## Searching crystals of space group P-6m2 for a wanted Fermi velocity

Our candidates are 11 crystals of space group P-6m2. The goal is a Fermi velocity of 10.5 ×10⁵ m/s, within 0.3 ×10⁵ m/s. Each calculation uses r2SCAN+rVV10 in the unnamed code and covers one crystal. We already know the volume per atom of each candidate from earlier calculations:

```
candidate,volume per atom (Å³)
Ni2SeS,14.050
Cu2SeS,15.579
ZrWGe2,18.354
CdSiN2,14.140
MgSiN2,12.866
Fe2SeS,13.109
ZrWSi2,17.210
ZnGeN2,12.660
InCu2Sb,18.391
TaNbP2,15.799
Al2CuAg,14.723
```

Earlier results for crystals of space group P-6m2 show that those with a larger volume per atom mostly have a higher Fermi velocity. We use this to guide the choice.

We start with ZnGeN2. The result is 3.6 ×10⁵ m/s.

This is too low, so we go to a crystal with a larger volume per atom. That is ZrWGe2, with 18.354 Å³. Its result is 3.9 ×10⁵ m/s.

The result is too low. We move to a larger volume per atom and take InCu2Sb (18.391 Å³). It gives 10.3 ×10⁵ m/s.

It meets the target within the tolerance. We have found our crystal.